**Determination of the strain along [0001] under uniaxial stress at which Si9Ge (R3m) attains a given transverse strain**

The transverse strain of Si9Ge (R3m) is to be brought to -0.19 %, with a tolerance of 0.03 %, by varying the strain along [0001] under uniaxial stress. All values are obtained from Tersoff calculations in LAMMPS. Only a limited set of settings is available for the calculations, namely -1.6, -0.8, +0.8 and +1.6 %.

First, the calculation is carried out at -0.8 %. The result is 0.17 %. The next setting is fixed by the observation that a crystal that is stretched in one direction usually shrinks across it. As the present value is too high, the run is made at +0.8 %. It gives -0.17 %. The required value, -0.19 %, is reproduced within the tolerance, and the search is concluded.